For 12 crystals that contain sulfur I look for a longitudinal speed of sound of 4.18 km/s, allowing 0.10 km/s. The longitudinal speed of sound is calculated in SevenNet with SevenNet-l3i5, one candidate after another.

Earlier calculations give the following values of volume per atom for the candidates.

\begin{tabular}{lrr}
\hline
candidate & structure & volume per atom (Å³) \\
\hline
Zr2S3O & Pmc2\_1 & 16.101 \\
VCr4CuS8 & F-43m & 17.783 \\
ZrGe2S2O4 & P1 & 18.425 \\
CsAlS2 & C2/c & 32.742 \\
Cd3HgTeS3 & Cm & 28.732 \\
Cd5SeS4 & C2/m & 21.471 \\
Sr2MgB2S6 & C2/m & 21.422 \\
ZnHgSeS & R3m & 25.307 \\
Ge8Te3Se2S3 & C2/m & 23.565 \\
Cu2HgSiTeSeS2 & Cm & 22.840 \\
HgS & wurtzite & 27.116 \\
ZnAg2SiS4 & Pmn2\_1 & 21.400 \\
\hline
\end{tabular}

Among crystals that contain sulfur, a larger volume per atom has mostly gone with a lower longitudinal speed of sound in earlier results. I let this guide which candidate to try. For ZnAg2SiS4, the first candidate, the result is 4.39 km/s. That is too high, so I turn to a crystal with a larger volume per atom: Cu2HgSiTeSeS2, whose volume per atom is 22.840 Å³. It gives 3.74 km/s. A linear estimate from the last two results places the target near a volume per atom of 21.865 Å³. The closest remaining candidate is Cd5SeS4 (21.471 Å³). It gives 4.22 km/s. This crystal fits 4.18 km/s, and it ends the search after three runs.